# Looking through crystals that contain lanthanum for the density of states near the Fermi level we are after

We have 15 crystals that contain lanthanum. We want one with a density of states near the Fermi level of 0.580 states/eV per atom, give or take 0.020 states/eV per atom. Each candidate is calculated separately with PBE in SIESTA. The geometries were fixed in advance. They had been relaxed with PBEsol. One thing is known in advance: the mean atomic mass. This table gives it for each candidate.

```
candidate  structure  mean atomic mass (u)
LaAu            Cmcm                   168
LaPd2Si         R-3m                    95
LaTi2BiO6         Cm                    54
LaFe2BiO6        R32                    56
La6MgZn       P4/mmm                   115
RbLaGe2O6     P4/mmm                    47
LaMn2Si2      I4/mmm                    61
La2TiFeO6        R-3                    48
LaVO3           Imma                    48
LaPt2SiGe       Pmm2                   126
LaNiBP        P4/nmm                    60
LaSe       rock salt                   109
LaCo2P2       I4/mmm                    64
La2TiCoO6     P4/mmm                    48
BaLaCd4        F-43m                   121
```

Earlier results give us a hint for crystals that contain lanthanum. Those with a higher mean atomic mass mostly have a higher density of states near the Fermi level as well. We let this guide the choice.

Take LaNiBP first. It gives 0.346 states/eV per atom. The value is below the target. Next comes a crystal with a higher mean atomic mass: LaPd2Si, at 95 u. Its result is 0.518 states/eV per atom. Fit a line through the two latest results. It suggests a mean atomic mass of roughly 108 u. Among the rest, LaSe is closest with 109 u. That gives 0.589 states/eV per atom. That is close enough to the target. This crystal is the one, and it took three runs to find.